# Search over the strain along [111] under uniaxial stress for a target maximum zone-centre phonon frequency without LO shift in SiGe (zinc blende)

The target is a maximum zone-centre phonon frequency without LO shift of 404.3 cm⁻¹ ± 0.3 cm⁻¹ for SiGe (zinc blende). The strain along [111] under uniaxial stress is varied and each setting is evaluated with PBEsol in VASP. Calculations are available only at the following settings: -2, -1, 0, +1 and +2 %.

The first run, at 0 %, gives 406.1 cm⁻¹.

The result is above the target. A single run does not indicate the direction, so +2 % is tested next, giving 403.4 cm⁻¹.

Taking the last two results as linear gives about +1.3 % for the target. The nearest available setting is +1 %, with 404.9 cm⁻¹.

The search terminates with no qualifying setting. Between the neighbouring settings +1 % and +2 % the result crosses the target of 404.3 cm⁻¹, but both values miss it by more than the tolerance. +1 % comes closest with 404.9 cm⁻¹, and linear interpolation locates the target at roughly +1.4 %.